## Target transverse strain of Cu2AgPt (R-3m): scan over strain along [0001] under uniaxial stress

We searched for the strain along [0001] under uniaxial stress that brought the transverse strain of Cu2AgPt (R-3m) to -0.191 %, within 0.040 %, using EAM calculations in LAMMPS 22 Jul 2025. Calculations were possible only at -1.6, -0.8, +0.8 and +1.6 %, so the search was restricted to these settings.

We started at -0.8 %, which gave 0.207 %. Because a crystal that is stretched in one direction usually shrinks across it, a value that was too high pointed towards +0.8 %. The run at +0.8 % gave -0.202 %. That result was close enough to -0.191 %, so the search stopped after two runs. An interpolation between the runs gave about +0.757 % as the setting for exactly -0.191 %.